This section searches 9 crystals that contain germanium for one whose maximum zone-centre phonon frequency without LO shift is 155.5 cm⁻¹, within 30.0 cm⁻¹. Each candidate is calculated separately with PET-OMat-S in UPET 0.3.1. Earlier calculations give the following values of volume per atom for the candidates.

```
candidate,volume per atom (Å³)
BaSrAl7Ge (P4mm),22.88
GeSnTeS (P4/mmm),26.92
ScGeSbS4 (Cmme),22.22
Co3Ni3RuGe (R3),11.93
GeSiO3 (Amm2),12.05
SiGe5N8 (I-4),11.31
LiGeBO4 (I-4),10.35
Si3Ge3N8 (R-3m),9.31
CdGe4Te3Se2 (I4mm),26.85
```

The choice was guided by a trend found in earlier results for crystals that contain germanium: where the volume per atom is larger, the maximum zone-centre phonon frequency without LO shift is mostly lower.

Starting with GeSiO3, the calculated value is 901.9 cm⁻¹.

The result lies above the target, so GeSnTeS, whose volume per atom is larger at 26.92 Å³, is calculated next. It yields 109.5 cm⁻¹.

From the last two results, a linear estimate gives a volume per atom of roughly 26.06 Å³. The nearest remaining candidate, CdGe4Te3Se2, has 26.85 Å³ and gives 196.3 cm⁻¹.

The search ended without a result. On the evidence of the computed values and the rule that guided the selection, the sought crystal would have a volume per atom between 26.85 Å³ and 26.92 Å³, but none of the remaining untried candidates falls within that range. The closest value obtained was that of CdGe4Te3Se2, at 196.3 cm⁻¹.